The search covers 13 crystals of space group R3m that contain nitrogen and stops at one whose elastic constant C44 is 64.33 GPa, within 5.00 GPa. Calculations use PET-OMAD-S in UPET 0.3.1, one candidate per run.

Earlier calculations provide the formation energy for the candidates as follows.

| candidate | formation energy (eV/atom) |
|---|---|
| Sc2AlIn2N5 | -0.98 |
| TaMoCN | -0.59 |
| Zr3VC2N2 | -1.27 |
| Ti3Ta2Nb2N7 | -1.50 |
| Ga2In3Sb4N | 0.08 |
| Hf2TiNbN4 | -1.74 |
| Al3Ga2AsN4 | -0.72 |
| ZrTi4Nb3N8 | -1.66 |
| YSc2Al2N5 | -1.63 |
| YSc3Al3N7 | -1.64 |
| ZrHfTi2N4 | -1.93 |
| Zr2Ti2CN3 | -1.69 |
| ZrHf2N4 | -1.75 |

In crystals of space group R3m that contain nitrogen, the elastic constant C44 is mostly lower when the formation energy is higher, as earlier results show. The search uses this trend to pick candidates.

1. The first candidate is Hf2TiNbN4, with an elastic constant C44 of 192.58 GPa.
2. Too high. The next candidate, TaMoCN, has a higher formation energy of -0.59 eV/atom and gives 111.23 GPa.
3. A straight line through the last two results puts the target at a formation energy of about 0.07 eV/atom. Of the remaining candidates, Ga2In3Sb4N comes nearest, at 0.08 eV/atom, and gives 16.22 GPa.

Result of the search: no match. Over three runs, the computed values together with the search rule have placed the expected formation energy between -0.59 eV/atom and 0.08 eV/atom, and no untried candidate is in that range. The closest value obtained is 111.23 GPa for TaMoCN.